This entry records the search for a crystal, among 10 crystals that contain yttrium, with a density of 5.06 g/cm³, within 0.09 g/cm³. The density is calculated with LDA in CP2K, one candidate at a time.

The mean atomic mass of each candidate is already known and is listed below.

| candidate | mean atomic mass (u) |
|---|---|
| YScB2O6 (R-3) | 25 |
| LaYV2O8 (I-4) | 38 |
| YS (rock salt) | 60 |
| La3YAs4 (Pm-3m) | 101 |
| YInGe2Te5 (P3m1) | 110 |
| Y2Ge2Te5 (P-3m1) | 107 |
| YN (rock salt) | 51 |
| YSc3GaN5 (R3m) | 36 |
| YB6 (Pm-3m) | 22 |
| Y2Sc6AlInN10 (Pm) | 36 |

Previous results for crystals that contain yttrium suggest that the density is mostly higher when the mean atomic mass is higher, and the candidates are chosen accordingly. The initial calculation, for Y2Ge2Te5, returns 6.05 g/cm³. That is too high, so the next candidate has a lower mean atomic mass: YS, at 60 u. It gives 5.10 g/cm³. This crystal therefore meets the target of 5.06 g/cm³ within the tolerance and is the one sought.